Selecting from crystals of space group Fm-3m that contain fluorine by maximum atomic spin moment

We now ask which of 12 crystals of space group Fm-3m that contain fluorine has a maximum atomic spin moment of 2.88 μB, within 0.10 μB, calculating the maximum atomic spin moment for one candidate at a time with PBEsol in GPAW. Each candidate's volume per atom is already available from earlier calculations, and the table below sets these values out.

| candidate | volume per atom (Å³) |
|---|---|
| Rb2VF6 | 17.114 |
| Rb2MnF6 | 16.842 |
| CaMnF6 | 16.580 |
| BaMnF6 | 21.004 |
| NaMoF6 | 18.163 |
| Rb2CrTlF6 | 18.097 |
| K2CuWF6 | 15.003 |
| K2FeAgF6 | 15.707 |
| KNa2CoF6 | 16.106 |
| K2NaFeF6 | 14.313 |
| HfVF6 | 16.615 |
| Cs2CoAgF6 | 16.423 |

Earlier results for crystals of space group Fm-3m that contain fluorine show that those with a larger volume per atom mostly have a smaller maximum atomic spin moment, and this guides our choice among the candidates.

For the first candidate, K2FeAgF6, the maximum atomic spin moment comes to 4.07 μB. This is too high, so a crystal with a larger volume per atom is chosen next: Rb2CrTlF6, with a volume per atom of 18.097 Å³. It gives 2.70 μB. As the last result is too low, we pick Rb2VF6, whose volume per atom of 17.114 Å³ is smaller, and find 0.94 μB. Against the rule of thumb, the result for Rb2VF6 moved away from the target, so the volume per atom alone does not settle the matter. We proceed with the next step. To raise the result, a candidate with a smaller volume per atom is selected: Cs2CoAgF6 (16.423 Å³), giving 2.86 μB. That falls within the tolerance, so the search ends here with this crystal after four runs.